**Finding a suitable elastic constant C11 among crystals of space group Fm-3m**

Among 10 crystals of space group Fm-3m, we search for one whose elastic constant C11 equals 136 GPa to within 20 GPa. Each candidate is calculated in turn with PET-OMat-S in UPET.

As a starting point, the following table gives the volume per atom of each candidate, taken from earlier calculations.

```
candidate  volume per atom (Å³)
Ir7W                       14.6
NbW7C8                     10.6
InPb3                      31.0
CrMoSe6                    28.8
Co7W                       11.3
Fe3Pd                      12.9
BaSrZr2O6                  14.9
SrMnF6                     19.3
Rb2KScF6                   19.3
Rh7W                       14.2
```

Among crystals of space group Fm-3m, a larger volume per atom has mostly gone together with a lower elastic constant C11 in earlier results, and the search makes use of this.

A first calculation on Co7W yields 263 GPa. Being above the target, this result leads us to BaSrZr2O6, which has a larger volume per atom of 14.9 Å³. The calculation returns 296 GPa. The result for BaSrZr2O6 moved away from the target, against the rule of thumb, so the volume per atom is evidently not all that matters. The search continues. Being above the target, this result leads us to SrMnF6, which has a larger volume per atom of 19.3 Å³. The calculation returns 128 GPa. Since this result falls within the tolerance, this is the crystal that was sought, found after three runs.